At what pressure does the volume per atom of SiGe (C2/c) reach 22.13 Å³, within 0.03 Å³? We answer this with PBE calculations in VASP. Runs are limited to 0, 0.5, 1, 1.5 and 2 GPa, and no intermediate settings are available.

The first run, at 2 GPa, gives 21.56 Å³. Physically, pressure lowers the volume per atom. As the value so far is too low, the next run was made with 1 GPa, which yields 21.83 Å³. A linear estimate from the last two results places the target near -0.11 GPa. We therefore run at 0 GPa, the closest available setting, and obtain 22.11 Å³. At 0 GPa we obtain 22.11 Å³, which meets the target. In total, three runs were needed.